### Finding a crystal with a set minimum direct gap among crystals that contain arsenic

We searched 8 crystals that contain arsenic for a minimum direct gap of 0.51 eV within 0.07 eV, running PBE in GPAW on one candidate at a time. The geometries used here came from an earlier relaxation with PBEsol.

Below is the mean atomic mass of each candidate, which was known before the search.

```
candidate    structure  mean atomic mass (u)
Al3GaSb2As2       Cmm2                  68.0
Na3AsS3            R3c                  34.3
PbSbAsO6          P312                  55.5
AlGaInAs3       C222_1                  72.7
MgCdAs2O7           C2                  36.2
AlIn2As3            Cc                  80.2
AlInAsP         Pmn2_1                  61.9
FePdAs2Se2        P2_1                  78.3
```

We relied on a trend seen earlier for crystals that contain arsenic, where those with a higher mean atomic mass mostly had a smaller minimum direct gap. The search began with AlInAsP, at 1.31 eV. This was too high, so the next candidate had a higher mean atomic mass: FePdAs2Se2, at 78.3 u. It gave 0.54 eV. This was the crystal being looked for, and the search ended there.